The Debye temperature of crystals of space group C2/m and the search for a match

Which of 10 crystals of space group C2/m has a Debye temperature of 379 K, within 10 K? We calculate the Debye temperature for one candidate at a time, with LDA in CP2K 2026.2. Earlier calculations give the volume per atom of each candidate. The table lists them.

```
candidate  volume per atom (Å³)
SnPb2TeS2                  26.5
Si                         20.3
Si3Ge                      20.1
Ti2SiGe                    14.5
Ca5SeS4                    22.4
Sn7TeSe6                   26.3
Ca6Ge2SO                   23.3
GeSn2Se4                   24.7
Pb7TeSe6                   27.7
Ge3SnTe4                   26.7
```

A rule of thumb guides the next pick. In earlier results for crystals of space group C2/m, those with a larger volume per atom mostly have a lower Debye temperature.

For GeSn2Se4, the first candidate, the Debye temperature is 202 K.

That is too low. So the next crystal should have a smaller volume per atom. We pick Si3Ge, with 20.1 Å³. It gives 538 K.

A linear estimate points to a volume per atom near 22.3 Å³. The nearest remaining candidate is Ca5SeS4, with 22.4 Å³. Its result is 447 K.

Draw a straight line through the last two points. It reaches the target at a volume per atom of roughly 24.1 Å³. Ca6Ge2SO, at 23.3 Å³, is the closest match left. It gives 322 K.

So the search comes up empty. The wanted volume per atom should sit between 22.4 Å³ and 23.3 Å³. That follows from the results so far and from the rule that guided the search. But none of the remaining candidates lies in that range. The closest was Ca6Ge2SO, with 322 K.